Which pressure gives InCuSn (P4mm) a lattice parameter c of 11.822 Å within 0.010 Å? Calculations with PET-OMAD-S in UPET answer this. Calculations are available only at 0, 1, 2 and 4 GPa.

We start at 0 GPa and obtain 11.954 Å. The value so far is too high. Since pressure usually shortens the lattice parameters, the next run uses 2 GPa, which gives 11.818 Å. This meets the target within the tolerance, which ends the search. Exactly 11.822 Å would lie at about 1.94 GPa, interpolated between the runs.